## Which pressure gives Pt2SiGe (Pmn2_1) the wanted lattice parameter b

Using VASP 6.6.1 with PBEsol, we vary the pressure for Pt2SiGe (Pmn2_1) until its lattice parameter b comes to 5.534 Å, within 0.009 Å. Calculations can be done at 0, 5, 10 and 20 GPa only, which sets the resolution of the answer.

We start at 0 GPa and obtain 5.707 Å. The current result is too high, and pressure usually shortens the lattice parameters. The search accordingly continues with 10 GPa and obtains 5.610 Å. A linear estimate from the last two runs puts the target near 17.8 GPa. We run at 20 GPa, the closest available setting, and obtain 5.531 Å. This is within the tolerance, so the search stops here.